Which of 10 crystals that contain copper has a formation energy of 0.262 eV/atom, within 0.060 eV/atom? Candidates are calculated one at a time with LDA in SIESTA. The mean atomic mass is available for all candidates beforehand:

| candidate | structure | mean atomic mass (u) |
|---|---|---|
| CuSnO2 | I4mm | 54 |
| Co4NiCuS8 | F-43m | 44 |
| CuSn7O8 | I4mm | 64 |
| Ca2CuCl2O2 | I4/mmm | 35 |
| Ni2CuSn | F-43m | 75 |
| Al5CuRu4 | P-6m2 | 60 |
| CuIr | P4/mmm | 128 |
| NiCuAgSn | F-43m | 87 |
| Al2CuIr | Cmme | 77 |
| AlNiCu | P3m1 | 50 |

The choice is guided by earlier results for crystals that contain copper: a higher mean atomic mass there mostly comes with a higher formation energy. The first candidate is Al2CuIr, with a formation energy of -0.704 eV/atom. To raise the result, CuIr is tried, with a higher mean atomic mass of 128 u. It gives 0.300 eV/atom. The search stops here, since this crystal matches 0.262 eV/atom.